### Biaxial strain in the (001) plane required for a target strain normal to the plane in TiTaNbC3 (I4mm)

The biaxial strain in the (001) plane at which the strain normal to the plane of TiTaNbC3 (I4mm) reaches -0.599 %, within 0.060 %, is sought by calculations with LDA in VASP 6.6.1. No settings other than -1.6, -0.8, +0.8 and +1.6 % can be used for runs.

A value of 0.302 % results from the initial run at -0.8 %. The value obtained so far is too high. Since a crystal that is stretched in a plane usually gets thinner across it, +1.6 % was run next, and -0.574 % was obtained. The result is close enough to -0.599 %, so the search is ended. In total, two runs were made.